Question: at which biaxial strain in the (0001) plane does the density of CaHfAs2 (R-3m) reach 6.60 g/cm³, within 0.01 g/cm³? Answered by calculations with MACE-MPA-0 in MACE 0.3.16. Only the following settings are open for runs: -1, -0.5, 0, +0.5 and +1 %.

At +0.5 % the first run gives 6.64 g/cm³. So far the value is too high. The next run uses +1 %, chosen because stretching a crystal usually lowers its density. It gives 6.60 g/cm³. That meets the target 6.60 g/cm³ within tolerance. Search stopped after two runs.